This entry records a search for the biaxial strain in the (010) plane at which KInP2S7 (C2) has a density of 2.621 g/cm³, to within 0.007 g/cm³. All runs use PET-MAD-S 1.6 in UPET 0.3.1. The accessible settings are limited to -4.5, -3, -1.5 and 0 %, and the answer is therefore confined to these values.

A first calculation was made at 0 %. It gave 2.607 g/cm³. It is known that stretching a crystal usually lowers its density. As the present value is too low, the search moved to -3 %, which gave 2.681 g/cm³. The target is enclosed by the runs at -3 % and 0 %. A run at -1.5 %, which lies between them, gave 2.625 g/cm³. This result falls within the accepted tolerance around the target of 2.621 g/cm³. No further setting was tested. Interpolating between the runs, exactly 2.621 g/cm³ would be reached at about -1.17 %.